The aim is to find which of 11 crystals of space group R-3 that contain oxygen has a volume per atom of 11.88 Å³, within 0.20 Å³. The volume per atom is calculated with CHGNet 0.3.0 in the chgnet package, one candidate at a time.

The table lists the known mean atomic mass of every candidate.

\begin{tabular}{lr}
\hline
candidate & mean atomic mass (u) \\
\hline
CaSnB2O6 & 27.64 \\
Si3GeO8 & 23.74 \\
NaSbO3 & 38.55 \\
KSbO3 & 41.77 \\
La2ScAlO6 & 44.58 \\
MgSnO3 & 38.20 \\
La2TiZnO6 & 48.71 \\
Mn3SeO6 & 33.98 \\
Ba2LaTaO6 & 69.05 \\
NaBiO3 & 55.99 \\
Na2VOsO6 & 38.31 \\
\hline
\end{tabular}

For crystals of space group R-3 that contain oxygen, earlier results show mean atomic masses and volumes per atom rising together in most cases, and the choice of candidates follows this.

The first candidate is La2TiZnO6, with a volume per atom of 12.61 Å³. This is too high, so a crystal with a lower mean atomic mass is next: KSbO3, at 41.77 u. It gives 16.08 Å³. KSbO3 takes the result further from the target, contrary to expectation from its mean atomic mass. Other factors matter, and the search continues. Since the value exceeds the target, Si3GeO8 follows, with a lower mean atomic mass (23.74 u) and a result of 7.88 Å³. A linear estimate from the last two results gives a mean atomic mass of about 32.54 u. The closest remaining candidate, Mn3SeO6 at 33.98 u, yields 11.82 Å³. With the target of 11.88 Å³ met within tolerance, this crystal ends the search. In total, four runs were made.